**The longitudinal speed of sound of crystals that contain niobium and how to select by it**

We want to find, among 9 crystals that contain niobium, a crystal with a longitudinal speed of sound of 5.7 km/s, allowing 0.1 km/s either way. The longitudinal speed of sound is calculated one candidate after another with CHGNet 0.3.0 in the chgnet package.

The table below gives the mean atomic mass of each candidate, which is known in advance.

\begin{tabular}{lr}
\hline
candidate & mean atomic mass (u) \\
\hline
Hf2TiNbO8 (P-42m) & 52.1 \\
Sr2NbSnO6 (P4/mmm) & 48.3 \\
SrNbO3 (cubic perovskite) & 45.7 \\
NbP (I4\_1md) & 61.9 \\
NbGe2 (P6\_222) & 79.4 \\
NbN (I4\_1md) & 53.5 \\
NbW2 (Fmmm) & 153.5 \\
Ti2NbVO8 (Immm) & 30.6 \\
NbAs (I4\_1md) & 83.9 \\
\hline
\end{tabular}

For crystals that contain niobium, earlier results indicate that mean atomic mass and longitudinal speed of sound mostly run against each other. A higher mean atomic mass tends to mean a smaller value of longitudinal speed of sound, and we let this steer the search.

We start with NbN, for which the calculation gives 8.3 km/s. We are above the target and therefore move to a higher mean atomic mass. For NbW2, at 153.5 u, we find 4.8 km/s. This is too low, so we turn to a crystal with a lower mean atomic mass: NbAs, whose mean atomic mass is 83.9 u. It gives 5.1 km/s. The value lies below the target, so the next candidate should have a lower mean atomic mass. We take NbP, with 61.9 u, and obtain 5.7 km/s. This is the crystal we were looking for, and it took four runs to find it.